Which strain along [111] under uniaxial stress brings TiN (rock salt) to the wanted transverse strain

The question was at which strain along [111] under uniaxial stress the transverse strain of TiN (rock salt) reaches −0.589 %, within 0.060 %. I answered it with GFN1-xTB calculations in tblite. Only -2, -1, +1 and +2 % are available as settings for these runs.

At +1 %, the first result was −0.312 %. With the current value too high, and given that a crystal that is stretched in one direction usually shrinks across it, the sensible next step was +2 %. It produced −0.606 %. With that, the target of −0.589 % is met within the tolerance, and the search is done.